Calculations with PBEsol (GPAW) are used to find the share of As replaced by P that brings the mean nearest-neighbour distance of AlAs (wurtzite) to 2.3712 Å, within 0.0050 Å. Calculations are available only at the following settings: 0, 25, 50, 75 and 100 %.

An initial run at 0 % gives 2.4588 Å.

With the first result, obtained at the end of the range, exceeding the target, the remaining candidates all lie on one side. 50 % follows and yields 2.3955 Å.

The linear estimate is 69 %. The nearest setting, 75 %, is calculated next and gives 2.3807 Å.

A straight line through the last two runs reaches the target at about 91 %. The nearest available setting, 100 %, gives 2.3687 Å.

This agrees with the target within the tolerance. The search ends after four runs.